For WMo (Cmmm), the strain along [001] under uniaxial stress that gives a uniaxial stress of −2.436 GPa within 0.500 GPa is determined with PET-OMat-S, using UPET. Runs are restricted to -1.6, -0.8, +0.8 and +1.6 %.

A first run is made at −1.6 % and gives −5.348 GPa. Because more stretching needs more tensile stress, and the value so far is too low, the search was moved to −0.8 %. A value of −2.661 GPa was found. The target of −2.436 GPa is thereby met within the tolerance. No further runs are needed.